# Screening of crystals of space group P4/mmm that contain oxygen for a target maximum zone-centre phonon frequency without LO shift

A maximum zone-centre phonon frequency without LO shift of 620.28 cm⁻¹, within 20.00 cm⁻¹, is the target for a search among 12 crystals of space group P4/mmm that contain oxygen. Each candidate is calculated in turn with MACE-MPA-0 in MACE 0.3.16. Listed below is the bulk modulus of every candidate, as known from earlier calculations.

| candidate | bulk modulus (GPa) |
|---|---|
| BaYAg2O5 | 86 |
| SrSc2PbO6 | 125 |
| LaTiSO2 | 150 |
| SrCaRu2O6 | 172 |
| Ba3ZnP2O | 33 |
| BaPbSO2 | 49 |
| Ba2Zr3SnO9 | 156 |
| InPbO2 | 69 |
| YPbPO | 96 |
| BaSr2Ru3O9 | 167 |
| Ba2SrHf3O9 | 161 |
| EuZrSO2 | 83 |

A trend is known from earlier results for crystals of space group P4/mmm that contain oxygen: a higher bulk modulus mostly goes with a higher maximum zone-centre phonon frequency without LO shift. It is applied here to guide the choice.

The search starts with BaYAg2O5, which gives 568.24 cm⁻¹.

As the last value lies below the target, YPbPO, with a higher bulk modulus of 96 GPa, follows. It yields 271.56 cm⁻¹.

The result for YPbPO moved away from the target, against the rule of thumb, so the bulk modulus is not all that counts. The search is continued. A higher bulk modulus is sought because the last value is too low. The candidate SrCaRu2O6 (172 GPa) is taken and gives 678.97 cm⁻¹.

A linear estimate from the last two results places the target at a bulk modulus near 161 GPa. The closest remaining candidate is Ba2SrHf3O9, at 161 GPa, which yields 785.02 cm⁻¹.

The value obtained for Ba2SrHf3O9 moved in the wrong direction, so the bulk modulus alone does not decide the outcome. Further candidates are calculated. A lower bulk modulus is sought because the last value is too high. The candidate SrSc2PbO6 (125 GPa) is taken and gives 606.03 cm⁻¹.

The target of 620.28 cm⁻¹ is met, so this is the crystal that was looked for.